Which of 11 crystals that contain arsenic gives a minimum direct gap of 0.74 eV? We accept results within 0.04 eV. Calculations use r2SCAN+D3(BJ) in GPAW, one candidate at a time. We did not relax the structures again here. They had already been relaxed with r2SCAN.

Each candidate comes with a known mean atomic mass, shown here.

| candidate | structure | mean atomic mass (u) |
|---|---|---|
| Ga3AsP2 | Cm | 58 |
| Al2InSbAs2 | Imm2 | 73 |
| Al5As3P2 | Imm2 | 42 |
| In3AsP2 | Cm | 80 |
| In5As2P3 | C2 | 82 |
| Al2InSb2As | Cm | 81 |
| Al2GaAsP2 | I-4m2 | 43 |
| Sn2AsP | R3m | 86 |
| Al2Ga4As3P3 | P3m1 | 54 |
| B3AsP2 | Cm | 28 |
| B6AsP5 | Cm | 25 |

Among crystals that contain arsenic, a higher mean atomic mass mostly goes with a smaller minimum direct gap. This comes from earlier results. It helps us pick the next candidate.

1. We start with B6AsP5. The result is 1.38 eV.
2. Too high. We move to a higher mean atomic mass and try Ga3AsP2 (58 u). The result is 1.50 eV.
3. With Ga3AsP2, the value moved away from the target. This shows that the mean atomic mass is only a rough guide. Since the value is too high, we look for a higher mean atomic mass. In5As2P3 has 82 u. It gives 0.63 eV.
4. Drawing a straight line through the last two results gives a mean atomic mass of about 79 u. We pick In3AsP2, whose mean atomic mass of 80 u is closest. It gives 0.73 eV.

This crystal matches the target within the tolerance. The search is done.